Finding the pressure at which HfNb4N5 (I4/mmm) has the wanted mean nearest-neighbour distance

For HfNb4N5 (I4/mmm), the task is to tune the pressure until the mean nearest-neighbour distance is 2.1843 Å, within 0.0010 Å. Each setting is calculated with PET-OMAD-S in UPET 0.3.1. The available settings are 0, 3, 6 and 12 GPa, and any answer must come from this list.

The first run, at 3 GPa, gives 2.1765 Å.

Our current value was too low. Physics helps here: pressure usually brings the atoms closer together. That fixes the side of the next setting, 0 GPa, and the run there gave 2.1839 Å.

That meets the target of 2.1843 Å within the tolerance, which ends the search after two runs.